### Finding the share of Cl replaced by I that gives Ca6As2Br3Cl3 (P-4m2) a chosen band gap

Using PBEsol in VASP, we look for the share of Cl replaced by I at which the band gap of Ca6As2Br3Cl3 (P-4m2) equals 1.360 eV to within 0.010 eV. We can run the calculation at 0, 33.3, 66.7 and 100 %, and at no other setting.

The first run, at 33.3 %, gives 1.418 eV. Too high so far. We need a second point to see the trend, and a run at 0 % gives 1.562 eV.

That step moved away from the target. The next run is at 100 %, on the other side, and gives 1.293 eV. A straight line through the last two runs reaches the target at about 75 %. The nearest available setting is 66.7 %, which gives 1.364 eV. With this result inside the tolerance, the search is complete. It took four runs in total.